Which of 12 crystals that contain indium has a band gap of 0.886 eV, within 0.070 eV? We calculate the band gap for one candidate at a time, using AM05 in ABINIT. The crystal structures were relaxed beforehand with PBEsol, a different method from the one used for these values.

The mean atomic mass is already known for every candidate. It is listed below.

| candidate | structure | mean atomic mass (u) |
|---|---|---|
| In2CuSn2 | I4/mmm | 106.1 |
| InH3O3 | P6_3/m | 23.7 |
| InS | Pnnm | 73.4 |
| InBN2 | P-4m2 | 38.4 |
| In2AuSn2 | I4/mmm | 132.8 |
| GaIn3O6 | R3 | 51.0 |
| GaInSb2 | R3m | 107.0 |
| Sc4AlInN6 | Cm | 33.8 |
| GaInCu2O4 | P-3m1 | 47.0 |
| LiInO | P4/mmm | 45.9 |
| AlInS2 | Pmn2_1 | 51.5 |
| GaInN2 | R3m | 53.1 |

For crystals that contain indium, earlier results suggest a pattern. Where the mean atomic mass is higher, the band gap is mostly smaller. We let this guide the search.

1. We begin with InH3O3. Its band gap comes out as 2.634 eV.
2. We are above the target, so the next crystal should have a higher mean atomic mass. GaInSb2 fits, with 107.0 u, and gives 0.000 eV.
3. From the last two points, a straight line gives a mean atomic mass of about 79.0 u for the target. We pick InS, whose mean atomic mass of 73.4 u is nearest, and obtain 0.854 eV.

We are now within the tolerance, so this is the crystal the search was meant to find.